Out of 10 crystals of space group Fm-3m that contain oxygen, we want the one with a lattice parameter a of 8.5625 Å within 0.0200 Å. The lattice parameter a comes from MACE-MPA-0 calculations in MACE 0.3.16, done candidate by candidate. Each candidate's mean atomic mass is known in advance and given below.

```
candidate  mean atomic mass (u)
Sr2HfFeO6                  50.6
Sr2TiRuO6                  42.0
Sr2CaWO6                   49.5
CaPb2TeO6                  67.8
ZrHfSn2O6                  60.3
BaBiO3                     78.9
SrCd2IrO6                  60.1
Ca2AlSbO6                  32.5
ScCd2SbO6                  48.8
TaSn2BiO6                  72.3
```

Among crystals of space group Fm-3m that contain oxygen, a higher mean atomic mass mostly goes with a larger lattice parameter a, according to earlier results. This tells us where to look first. We begin with Sr2TiRuO6 and obtain 7.9360 Å. Too low. The next candidate is CaPb2TeO6, with a higher mean atomic mass of 67.8 u, and it gives 8.3993 Å. From the two latest results, a straight line gives a mean atomic mass of roughly 76.9 u. Among those left, BaBiO3 is nearest with 78.9 u, and its result is 8.8473 Å. A linear estimate from the last two results points to a mean atomic mass of about 71.8 u. The closest remaining candidate is TaSn2BiO6, at 72.3 u. It gives 8.5559 Å. That is close enough to 8.5625 Å, and this crystal is the one we were after.